PBE calculations in VASP 6.6.1 are used to find at which share of S replaced by As the lattice parameter c of KYS2 (R-3m) equals 22.4235 Å, within 0.0500 Å. The accessible settings are limited to 0, 7.14, 12.5 and 25 %, and no intermediate values can be run.

Starting at 25 %, the result is 23.1340 Å. With the first run at the end of the available range and its result too high, all remaining candidates lie on one side. 7.14 % is tried next and gives 22.1602 Å.

Using a straight line through the last two runs, the estimate is about 12.0 %. The nearest setting, 12.5 %, yields 22.4409 Å. That result lies within the tolerance, so the search stops here after three runs.